So, for ZnF2 (rutile), we're looking for the pressure where the change in volume per atom comes out at -6.559 %, within 0.300 %. Each run is a PBEsol calculation in GPAW. The runs available to us cover 3, 6, 9 and 12 GPa, and nothing in between.

First we try 3 GPa, which gives -2.519 %.

Look at where we started: an end of the range, and the value was already too high. Only one direction is left, so we go to 6 GPa, which gives -4.689 %.

If the change were linear, the target would be at about 8.6 GPa. Nearest to that is 9 GPa, and the run there gives -6.615 %.

So we are within the tolerance of the target and can stop here.

To keep track, the table below lists every run in the order we made them.

```
pressure (GPa)  change in volume (%)
3                             -2.519
6                             -4.689
9                             -6.615
```